Among 9 crystals of space group Cmmm, the search is for one with a Young's modulus of 250.62 GPa within 9.00 GPa, using PET-OMAD-S calculations in UPET, one candidate at a time. Earlier calculations give the mean nearest-neighbour distance of each candidate, as listed below.

| candidate | mean nearest-neighbour distance (Å) |
|---|---|
| ScHfCo4Si4 | 2.345 |
| WMo2O9 | 1.899 |
| Li7Ge2 | 2.579 |
| SrCaRu4P4 | 2.485 |
| LaYRu4Si4 | 2.529 |
| Ti4Al3Ga | 2.782 |
| SrZn4Cu | 2.646 |
| HfTiN | 2.119 |
| Sc3InN4 | 2.229 |

Among crystals of space group Cmmm, a larger mean nearest-neighbour distance has mostly gone with a lower Young's modulus in earlier results. The choice of candidates follows this trend. For WMo2O9, the first candidate, the Young's modulus comes out as 261.36 GPa. Since the result is above the target, the next candidate has a larger mean nearest-neighbour distance. The choice is HfTiN (2.119 Å), which gives 306.53 GPa. This does not follow the rule of thumb: HfTiN lies further from the target than before, so more than the mean nearest-neighbour distance is involved. The search continues. With the result too high, ScHfCo4Si4 is chosen for its larger mean nearest-neighbour distance of 2.345 Å. It yields 250.19 GPa. Its value matches the target of 250.62 GPa within the tolerance, so the search ends here.